We search 15 crystals that contain vanadium for a Sommerfeld coefficient of 4.61 mJ/(K²·mol of atoms), within 0.20 mJ/(K²·mol of atoms), calculating one candidate at a time with PBEsol+DMFT in w2dynamics. The structures used here had been relaxed with r2SCAN in a previous step. The DMFT results are for the paramagnetic state at 600 K.

The following table gives each candidate with its maximum instantaneous d-shell moment, taken from earlier calculations.

```
candidate,max. instantaneous moment of a d shell (μB)
VWSi2C4 (P3m1),1.67
V2GaC (R-3m),1.80
VCu (CsCl type),2.33
TaV3B4 (Cm),1.78
V2Zn5Fe (P-4m2),2.37
VAl (Cmmm),1.88
TiVS4 (I4_1md),1.87
TaV3C4 (Pm-3m),1.74
Ta2Nb2VN5 (P-6m2),1.69
TiVN2 (P4/mmm),2.10
TiV3Co8 (P-4m2),2.08
TaVC2 (R-3m),1.76
VSi2 (Cmcm),1.82
VC (rock salt),1.72
TaV (P4/nmm),1.91
```

Among crystals that contain vanadium, a larger maximum instantaneous d-shell moment has mostly gone with a larger Sommerfeld coefficient in earlier results, and the search uses this as a guide. For the first candidate, V2GaC, the Sommerfeld coefficient comes out as 1.66 mJ/(K²·mol of atoms). This lies below the target. With its larger maximum instantaneous d-shell moment of 2.10 μB, TiVN2 is calculated next and gives 4.74 mJ/(K²·mol of atoms). With a result inside the tolerance, this is the crystal sought, found after two runs.